Among 11 films that contain magnesium, I looked for one with a work function of 5.7 eV within 0.1 eV, calculating the work function with PBE in GPAW 26.7.0 for one candidate at a time.

The following table gives the previously calculated mean nearest-neighbour distance for each candidate.

```json
[
  {"candidate": "LaMgAlAu(110)", "crystal structure": "F-43m", "film": "7.6 Å", "mean nearest-neighbour distance (Å)": 2.971},
  {"candidate": "MgRh2Bi(10-10)", "crystal structure": "–", "film": "7 Å, Mg at the surface", "mean nearest-neighbour distance (Å)": 2.676},
  {"candidate": "Mg3Zn5Cd2(100)", "crystal structure": "–", "film": "8 Å, Cd at the surface", "mean nearest-neighbour distance (Å)": 2.761},
  {"candidate": "MgZnCd(001)", "crystal structure": "–", "film": "10 Å, Cd at the surface", "mean nearest-neighbour distance (Å)": 2.916},
  {"candidate": "Mg4In2Sn3(111)", "crystal structure": "–", "film": "12 Å, In at the surface", "mean nearest-neighbour distance (Å)": 2.974},
  {"candidate": "MgCu2SnSe4(100)", "crystal structure": "C2/m", "film": "12.6 Å", "mean nearest-neighbour distance (Å)": 2.517},
  {"candidate": "YMg(110)", "crystal structure": "CsCl type", "film": "10.8 Å", "mean nearest-neighbour distance (Å)": 3.249},
  {"candidate": "MgZnCuO3(001)", "crystal structure": "–", "film": "9 Å, Cu at the surface", "mean nearest-neighbour distance (Å)": 2.071},
  {"candidate": "Mg7Ag2Au3(0001)", "crystal structure": "–", "film": "13 Å, Ag at the surface", "mean nearest-neighbour distance (Å)": 2.707},
  {"candidate": "Mg2AlAu(0001)", "crystal structure": "–", "film": "8 Å, Al at the surface", "mean nearest-neighbour distance (Å)": 2.737},
  {"candidate": "Mg7In2Au3(0001)", "crystal structure": "–", "film": "13 Å, In at the surface", "mean nearest-neighbour distance (Å)": 2.798}
]
```

Among films that contain magnesium, a larger mean nearest-neighbour distance has in earlier calculations mostly gone together with a smaller work function, and I relied on this to choose the next candidate.

1. My first calculation was for Mg4In2Sn3(111), giving 4.0 eV.
2. That is too low. Moving to a smaller mean nearest-neighbour distance, I calculated MgZnCuO3(001), whose mean nearest-neighbour distance is 2.071 Å, and found 5.7 eV.

With this result inside the tolerance, I identified this crystal as the one sought.